**Bi3SbTe6 (R3m): matching a target mean nearest-neighbour distance through the biaxial strain in the (0001) plane**

The task was to find the biaxial strain in the (0001) plane that brought the mean nearest-neighbour distance of Bi3SbTe6 (R3m) to 3.0476 Å, within 0.0010 Å. Each run was a PET-MAD-S 1.6+D3(BJ) calculation done in UPET 0.3.1. We restricted ourselves to -3, -2, -1 and 0 %, because no calculations could be carried out at any other setting.

As a starting point we chose −2 %. The result was 3.0559 Å. At this point the value was too high. We knew that stretching a crystal usually moves its atoms apart, so we chose −3 % as the next setting, on the side that this pointed to. It gave 3.0474 Å. This was within the tolerance, so the search stopped here. If we interpolated between our runs, exactly 3.0476 Å would come at about −2.98 %.